The aim is to find the biaxial strain in its plane at which GaSe (single layer) has a mean nearest-neighbour distance of 2.4626 Å (tolerance 0.0010 Å). Calculations were run with PBEsol in GPAW. The available settings are limited to -1.2, 0, +1.2 and +2.4 %.

Starting at 0 %, the value obtained is 2.4553 Å. It is known that stretching a crystal usually moves its atoms apart. As the value at this point was too low, +2.4 % was chosen next and returned 2.4695 Å. A straight line through the last two runs reaches the target at about +1.2 %. The nearest available setting is +1.2 %, which gives 2.4623 Å. This meets the target within the tolerance, and the search finished after three runs.